### Adjustment of biaxial strain in the (0001) plane to set the band gap of Si3Ge3N8 (R3)

The aim was to find the biaxial strain in the (0001) plane at which the band gap of Si3Ge3N8 (R3) reached 3.143 eV, within 0.004 eV. This was answered with LDA calculations in VASP. Relaxation of the structures had been done with PBEsol, ahead of the calculations listed here. Runs were possible only at the following settings: -3.6, -2.4, -1.2 and 0 %.

The search began at 0 %, which gave 2.927 eV.

With the first run already at the end of the available settings and its result too low, only one side was left to search. The run at −2.4 % followed and gave 3.132 eV.

This moved toward the target without reaching it, so the search went further, to −3.6 %, which gave 3.150 eV.

The search ended without a match. The settings −3.6 % and −2.4 % are neighbours, and their results bracketed 3.143 eV, yet both fell outside the tolerance. The nearest was −3.6 %, at 3.150 eV. Linear interpolation between them placed the target at about −3.1 %.